Using PBE in CP2K 2026.2, we look for the thickness of a film with (001) faces that gives NbW2 (I4/mmm) a work function of 3.88 eV, within 0.01 eV. We are restricted to the settings 4.8, 9.7, 14.5 and 19.4 Å, since these are the only ones for which calculations can be run.

The first run, at 14.5 Å, gives 4.02 eV. Since the value is too high and a single run gives no direction, a further run follows at 19.4 Å. It gives 4.03 eV. The last step went the wrong way, so the next run is made on the other side, at 9.7 Å. It gives 4.01 eV. The last step went the right way but not far enough, so the next run is made further on, at 4.8 Å. It gives 3.88 eV. The result meets the target of 3.88 eV within the tolerance, which ends the search after four runs.